At which share of Se replaced by S does Ge6TeSe5 (Cm) have a formation energy of -0.2283 eV/atom, within 0.0003 eV/atom? To be answered by PBEsol calculations in GPAW 26.7.0. Runs are available only at 0, 40, 60, 80 and 100 %.

Initial setting 100 %, result -0.2424 eV/atom. Result of the first run is below the target. That run already sat at the limit of the range, so the search can only move one way. 80 % gives -0.2357 eV/atom. From a linear fit to the last two runs, target near 58 %. Closest setting 60 % gives -0.2294 eV/atom. The last step helped but did not reach the target, so 0 % is next. It gives -0.2220 eV/atom. The results at 0 % and 60 % enclose the target, so 40 % is next. Result: -0.2277 eV/atom. Search ends without a match. The target, -0.2283 eV/atom, falls between the results for the adjacent settings 40 % and 60 %, and both miss the tolerance. 40 % comes closest with -0.2277 eV/atom. A straight line between them crosses the target near 47 %.